## Search over strain along [001] under uniaxial stress for the uniaxial stress of NbVNi6 (C2/m)

The question is which strain along [001] under uniaxial stress brings the uniaxial stress of NbVNi6 (C2/m) to 4.06 GPa, within 0.30 GPa. It is answered with MACE-MPA-0 in MACE. The data set covers -2, -1, +1 and +2 % and no other settings.

First run: at +1 %, 1.83 GPa.

The value so far is too low. Since more stretching needs more tensile stress, the next run uses +2 %. It gives 3.85 GPa. This matches the target of 4.06 GPa within the tolerance. The search stops after two runs.